The aim is to find the share of Ga replaced by Al that brings the mean nearest-neighbour distance of Ga3InO6 (R3) to 1.9238 Å, within 0.0030 Å. We answer this with MACE-MPA-0 in MACE. The available settings are limited to 0, 33.3, 66.7 and 100 %.

We start at 100 % and obtain 1.9083 Å. The result at the extreme setting lies below the target, which leaves settings on a single side. Of these, 33.3 % is the next to run, and it returns 1.9497 Å. The last two runs define a straight line that meets the target at about 75 %. We therefore calculate at 66.7 %, the nearest option, which gives 1.9218 Å. The result meets the target of 1.9238 Å within the tolerance, so the search stops after three runs.